**Finding a crystal with a set effective electron mass among crystals that contain tin**

Which of 8 crystals that contain tin had an effective electron mass of 0.579 mₑ, within 0.020 mₑ? We calculated one candidate after another with PBEsol in GPAW 26.7.0. The geometries used here came from an earlier relaxation with PBE.

The band gap of each candidate was known from earlier calculations:

\begin{tabular}{lrr}
\hline
candidate & structure & band gap (eV) \\
\hline
Si7SnC8 & Pm & 1.445 \\
ZrSn3S8 & R-3m & 0.570 \\
Ge3SnO8 & Cmmm & 0.548 \\
Si2SnCO8 & C2 & 2.789 \\
SiGeSn2O8 & Cmmm & 1.041 \\
Si2GeSnO8 & P3 & 2.737 \\
SnSiO4 & P6\_3 & 2.908 \\
Cs2SnPbCl6 & P4/mmm & 1.321 \\
\hline
\end{tabular}

We relied on a trend seen earlier for crystals that contain tin, where those with a larger band gap mostly also had a larger effective electron mass.

The first candidate was Si2SnCO8, with an effective electron mass of 0.682 mₑ. The value exceeded the target, so we moved to a smaller band gap and took Si2GeSnO8 (2.737 eV), which gave 0.578 mₑ. This was the crystal the search had been looking for, found after two runs.